**Shear strain between [110] and [001] and the maximum zone-centre phonon frequency without LO shift of NiSi2 (fluorite)**

We seek the shear strain between [110] and [001] at which NiSi2 (fluorite) has a maximum zone-centre phonon frequency without LO shift of 358 cm⁻¹, within 1 cm⁻¹. The answer comes from r2SCAN calculations in the unnamed code. The calculations can be done at 0, +2.25, +4.5 and +6.75 % only.

The first run, at 0 %, gives 334 cm⁻¹.

The search started from an extreme setting. That run gave a value that was too low. All remaining settings therefore lie on one side. The next choice was +4.5 %, which gave 351 cm⁻¹.

Drawing a straight line through the last two results gives about +6.4 %. The run at +6.75 %, the nearest setting, yields 358 cm⁻¹.

The value falls within the tolerance. The search took three runs in all.

The following table gives every run, in the order of calculation.

```
strain (%)  max. phonon at Γ, no LO shift (cm⁻¹)
0                                            334
4.5                                          351
6.75                                         358
```